Using WC in SIESTA 5.4.2, I look for the pressure at which the mean nearest-neighbour distance of NiCu4AgSn2 (R3m) equals 2.557 Å, within 0.002 Å. I can only run the calculations at 0, 2, 4 and 8 GPa, so the answer must be picked from these settings.

My first run, at 0 GPa, gives 2.577 Å. With the value too high, I look at what we know: pressure usually brings the atoms closer together. This points me to 4 GPa, and that run gives 2.556 Å. That is within the tolerance, which ends the search.